Aim: a crystal among 15 crystals of four elements with a minimum direct gap of 0.42 eV, within 0.10 eV. Method: LDA in SIESTA, one candidate at a time. I took the crystal structures from a previous relaxation with PBEsol. For every candidate I already have the mean atomic mass:

| candidate | mean atomic mass (u) |
|---|---|
| NaAgBrCl (R3m) | 62 |
| Ga5SbAs2P2 (Cm) | 68 |
| Ca2Zr2S3O3 (Fmm2) | 41 |
| MgGaInO4 (R3m) | 39 |
| ZnCdSeS (P3m1) | 72 |
| ZnSnBi2O6 (R3) | 70 |
| Hf2TiSiO8 (Cmm2) | 47 |
| AlInC3N6 (R3c) | 24 |
| Sr2ZrTiO6 (Amm2) | 41 |
| Al2SiGeO7 (Cm) | 24 |
| BaSrZr2O6 (P4/mmm) | 50 |
| Al2GaInO6 (Cm) | 33 |
| Al2GaInP4 (R3m) | 45 |
| Ge3TeSeS (Cm) | 76 |
| Na6AsPO8 (P23) | 23 |

Among crystals of four elements, a higher mean atomic mass has mostly gone with a smaller minimum direct gap in earlier results. I let this guide my choice.

1. I start with Al2SiGeO7. Its minimum direct gap comes out as 3.53 eV.
2. The value is above the target. I move to Ge3TeSeS, whose mean atomic mass is higher (76 u), and obtain 0.37 eV.

That matches the target of 0.42 eV within the tolerance, and I stop after two runs.